The target here is a mean nearest-neighbour distance of 2.4634 Å for NbCr2Si6 (C222), accepted within 0.0004 Å. Runs at different values of the biaxial strain in the (001) plane are calculated with PET-MAD-S 1.6 in UPET until one meets it. Runs are available only at the following settings: -2, -1, 0, +1 and +2 %.

The starting point is −1 %, and the result there is 2.4669 Å. The result lies above the target. With only one run, the direction is not yet known, so the next run is placed at +1 %. It gives 2.4610 Å. From the last two runs, a linear estimate puts the target at about +0.2 %. The run is made at 0 %, the nearest available setting, and gives 2.4633 Å. This value matches 2.4634 Å within the tolerance, which ends the search.